**Matching a target minimum direct gap within crystals that contain antimony**

We calculate the minimum direct gap of 11 crystals that contain antimony one by one with vdW-DF-cx in SIESTA 5.4.2 until one reaches 0.5 eV within 0.1 eV.

The table shows the volume per atom of every candidate, taken from earlier calculations.

\begin{tabular}{lr}
\hline
candidate & volume per atom (Å³) \\
\hline
BiSbO4 (Cmmm) & 14.94 \\
BiSbTe3 (P2/m) & 33.53 \\
Al8Sb3As5 (Cm) & 25.70 \\
ScPdSb (half-Heusler) & 21.14 \\
BiSbS3 (R3m) & 24.90 \\
Sb2Te2Se (R3m) & 30.94 \\
Al2InSbAs2 (P3m1) & 27.39 \\
Li5SbO5 (C2/m) & 10.29 \\
NaLi2Sb (Heusler) & 20.24 \\
Li3Sb (Fm-3m) & 17.86 \\
TaPb2SbO6 (Pmm2) & 16.13 \\
\hline
\end{tabular}

Among crystals that contain antimony, a larger volume per atom mostly goes with a smaller minimum direct gap, according to earlier results. The search uses this to pick candidates.

For NaLi2Sb, the first candidate, we get 1.6 eV.

The result is too high, so we move to a crystal with a larger volume per atom: Sb2Te2Se, with 30.94 Å³. It gives 0.2 eV.

The linear estimate through the last two points is a volume per atom of 28.65 Å³. The nearest candidate still open is Al2InSbAs2, with 27.39 Å³. The result is 0.3 eV.

A linear estimate from the last two results suggests a volume per atom of roughly 20.29 Å³. The closest remaining candidate is ScPdSb, with 21.14 Å³, whose calculation yielded 1.1 eV.

By linear estimate from the last two results, the target lies near a volume per atom of 25.83 Å³. The closest remaining candidate, Al8Sb3As5 at 25.70 Å³, gives 0.8 eV.

With five runs complete, we find no crystal that meets the goal of 0.5 eV. The data and the guiding rule call for a volume per atom from 25.70 Å³ to 27.39 Å³, and no untried candidate lies in that window. The closest we get is 0.3 eV, for Al2InSbAs2.